A wanted formation energy among crystals of space group P2/m: work so far

My aim is a crystal among 11 crystals of space group P2/m with a formation energy of -1.5317 eV/atom, give or take 0.0800 eV/atom. I run PBEsol calculations in VASP for one candidate after another. Here are the known values of the mean nearest-neighbour distance for the candidates, taken from earlier calculations.

| candidate | mean nearest-neighbour distance (Å) |
|---|---|
| Al5CoCu3 | 2.383 |
| K8SnPbI12 | 3.338 |
| FeReS4 | 2.237 |
| Mg5Zn | 2.921 |
| CoPt | 2.567 |
| TiNbRu2O8 | 1.968 |
| Ta3WO8 | 1.999 |
| ZrTi2CrN4 | 2.106 |
| Hf4Ta3NbRe4 | 2.800 |
| ZrTiGe2 | 2.651 |
| TaNb3S8 | 2.419 |

To choose the next candidate, I relied on earlier results for crystals of space group P2/m: in these, a larger mean nearest-neighbour distance mostly comes with a higher formation energy.

First I calculated Ta3WO8, and the formation energy is -2.4847 eV/atom.

Since the result is too low, I moved to TaNb3S8, whose mean nearest-neighbour distance is larger at 2.419 Å. The result is -0.9608 eV/atom.

From a linear estimate over the last two runs, the mean nearest-neighbour distance should be about 2.262 Å. The closest remaining candidate is FeReS4 at 2.237 Å, which gives -0.5261 eV/atom.

The rule of thumb failed for FeReS4, whose result moved away from the target. The mean nearest-neighbour distance alone does not settle it, so the search continues. Since the result is too high, I moved to ZrTi2CrN4, whose mean nearest-neighbour distance is smaller at 2.106 Å. The result is -1.5393 eV/atom.

With this result, I have found the crystal I was looking for, after four runs.